Finding the strain along [110] under uniaxial stress that gives Si (I4_1/amd) a set minimum optical phonon frequency

The task: find the strain along [110] under uniaxial stress that gives Si (I4_1/amd) a minimum optical phonon frequency of 132 cm⁻¹, within 1 cm⁻¹. We calculate with PBE in CP2K. We can run the calculation only at 0, +1.5, +3 and +4.5 %.

We start at 0 %. The result is 143 cm⁻¹.

The first run used a setting at one end of the range and gave a value that is too high. Only settings on one side remain. The next run therefore uses +3 %, which gives 132 cm⁻¹.

We are within the tolerance now, and the search stops after two runs.